Finding a wanted elastic constant C12 within crystals that contain selenium

Among 11 crystals that contain selenium, one with an elastic constant C12 of 39.9 GPa, within 0.9 GPa, was sought. Candidates were calculated one after another with PET-OMat-S in UPET 0.3.1.

For reference, the candidates' mean nearest-neighbour distances from earlier calculations were as follows.

```
candidate    structure  mean nearest-neighbour distance (Å)
TlSe            I4/mcm                                2.930
ZnPb2Te2Se      I4/mmm                                2.719
Mg4As2Se        P4/mmm                                2.689
Sn8Te4SeS3        R-3m                                3.023
La4Se3            R-3m                                3.034
Sn4SeS7            R3m                                2.612
ZnCd5Se3S3        P3m1                                2.557
Cu2HgSiSe4         I-4                                2.412
MnCdSe2            R3m                                2.581
Be3HgSe2S2         R3m                                2.206
Mg3Hg3Te5Se       P3m1                                2.802
```

The choice of candidates followed a trend seen in earlier results for crystals that contain selenium: where the mean nearest-neighbour distance was larger, the elastic constant C12 was mostly lower.

First, Cu2HgSiSe4 was calculated. Its elastic constant C12 came out as 45.8 GPa. Above target, so the search moved to a larger mean nearest-neighbour distance: ZnCd5Se3S3 (2.557 Å) gave 39.5 GPa. This crystal met the target, so the search stopped here.